The search covers 12 crystals that contain nitrogen, looking for a band gap of 0.70 eV within 0.10 eV. I calculated the band gap for one candidate at a time, with LDA in GPAW 26.7.0. Before these calculations, the structures were relaxed with PBE, which is a different method from the one used for the values here.

The mean atomic mass of every candidate was known beforehand. Here it is:

| candidate | structure | mean atomic mass (u) |
|---|---|---|
| YIn4N5 | Immm | 62 |
| Al2GaInN4 | Pm | 37 |
| Al2Ga2P3N | Cm | 38 |
| InAlN2 | R3m | 42 |
| YGa4N5 | Immm | 44 |
| TaNbN2 | Pmm2 | 75 |
| Si5GeN8 | I-4 | 23 |
| Al2GaIn3N6 | P3m1 | 46 |
| Al3Ga5N8 | P3m1 | 34 |
| Ga2InB3N6 | P3m1 | 31 |
| TaN | P-62m | 97 |
| Ti4SN4O | Cm | 30 |

Among crystals that contain nitrogen, a higher mean atomic mass has mostly gone with a smaller band gap in earlier results. I used that to guide the choice. Starting with Si5GeN8, the calculated band gap is 3.44 eV. That is too high, so the next candidate should have a higher mean atomic mass: TaNbN2, with a mean atomic mass of 75 u. It gives 0.00 eV. Drawing a straight line through the last two points, the target should lie near a mean atomic mass of 64 u. The closest remaining candidate is YIn4N5 at 62 u, which gives 0.00 eV. The value is too low. Going to a lower mean atomic mass leads to Al2GaIn3N6 at 46 u, which gives 0.36 eV. A linear estimate from the last two runs gives a mean atomic mass of roughly 31 u. The nearest crystal still available is Ga2InB3N6 (31 u), with a result of 0.65 eV. This is close enough to the target of 0.70 eV, so the search ends here, after five runs.